Problem: from 12 sheets that contain indium, find a crystal with an in-plane Young's modulus of 40.7 N/m (tolerance 1.0 N/m). The in-plane Young's modulus is computed with SevenNet-0 in SevenNet for one candidate at a time. Values of mean nearest-neighbour distance, known from earlier calculations, are as follows for each candidate.

```
candidate      mean nearest-neighbour distance (Å)
InBiS3                                        2.67
GaInSe2                                       2.59
InSe                                          2.69
InBiSe3                                       2.79
Al4In2TeSe3S2                                 2.45
In6TeSe3S2                                    2.65
InBr                                          3.10
InBiTe3                                       3.02
InTe                                          2.86
InS                                           2.55
InCl                                          2.91
GaIn3Te4                                      2.78
```

For sheets that contain indium, earlier results suggest that a larger mean nearest-neighbour distance usually comes with a lower in-plane Young's modulus, so the choice follows that trend.

The search begins with InSe, and the result is 33.4 N/m.

The last value is too low. Choosing a smaller mean nearest-neighbour distance leads to GaInSe2, with a mean nearest-neighbour distance of 2.59 Å, which gives 40.4 N/m.

This matches the target of 40.7 N/m within the tolerance. The crystal sought has been found.